## Finding a target volume per atom for ScS (rock salt) by varying the pressure

Here we search for the pressure that gives ScS (rock salt) a volume per atom of 15.989 Å³, with a tolerance of 0.050 Å³, by running PBEsol calculations in the unnamed plane-wave code. Runs are available at 0, 2, 4 and 8 GPa and at no other settings.

Our starting point is 0 GPa, which gives 17.037 Å³. The value so far is too high. We know that pressure lowers the volume per atom, so the next setting to try is 2 GPa. It gives 16.744 Å³. From a linear estimate through the last two runs we get about 7.2 GPa, so we run at the nearest available setting, 8 GPa. It gives 15.994 Å³. This lies within the tolerance, so we are done.